## Finding a crystal with a chosen longitudinal speed of sound among crystals of space group Cm

The question here is which of 12 crystals of space group Cm has a longitudinal speed of sound of 5.367 km/s, within 0.080 km/s. We calculate the longitudinal speed of sound for one candidate at a time, using PBEsol in GPAW.

We start from results that are already available. Earlier calculations give the following values of volume per atom for the candidates.

```
candidate       volume per atom (Å³)
ZnInAgTe3                       31.0
Mg2TeS                          27.4
SiGe11                          22.7
Al6AsP5                         20.9
HfMoAs4                         17.9
Si2Ge3Sn                        23.6
LiGaSeS                         21.5
MgZn2Al3Sb3Te3                  29.3
Ca2MgCd3Sb4                     27.7
Ca2Mg3CdSb4                     27.7
Ge3Te2S                         23.7
Cd5HgTe3Se3                     31.0
```

In crystals of space group Cm, as earlier results show, the longitudinal speed of sound mostly decreases as the volume per atom becomes larger. This served as our guide in the search.

1. We start with Al6AsP5, which gives 7.442 km/s.
2. The result is above the target. We therefore pick MgZn2Al3Sb3Te3, whose volume per atom is larger at 29.3 Å³, and obtain 4.170 km/s.
3. A straight-line estimate through the latest two results gives a volume per atom of about 26.2 Å³. Of the candidates not yet calculated, Mg2TeS lies nearest, at 27.4 Å³, and yields 4.323 km/s.
4. The last result falls short, so we go to Si2Ge3Sn, where the volume per atom is smaller (23.6 Å³). The calculation gives 5.364 km/s.

Since this crystal meets the target, we stop here.